The task: find the share of Sn replaced by Ge at which the mean nearest-neighbour distance of HfSn3O8 (C2/m) comes to 1.9058 Å, within 0.0040 Å. The runs use LDA in VASP. Only a limited set of settings is available. It consists of 0, 33.3, 66.7 and 100 %.

At 100 %, the first run gives 1.8968 Å. At the end of the range, the first run gave a value that is too low. That leaves settings on one side only. Next is 33.3 %, which gives 1.9540 Å.

The target lies between the results at 33.3 % and 100 %. So 66.7 %, between the two, comes next. It gives 1.9075 Å. That is close enough to 1.9058 Å. The search stops after three runs.